Calculations with r2SCAN+D3(BJ)-ATM in the unnamed code were used to determine at which shear strain between [001] and [110] the band gap of ZnTe (zinc blende) comes to 1.746 eV, within 0.009 eV. Runs are available at 0, +1.5, +3 and +4.5 % and at no other settings, which means the setting in question can only be one of these.

The first run, at 0 %, gives 1.861 eV.

With the first run placed at an extreme setting and its result too high, the remaining choices all lay on one side of it. The search therefore continued with +3 %, and the result there was 1.750 eV. This lies within the tolerance, so the search ends here after two runs.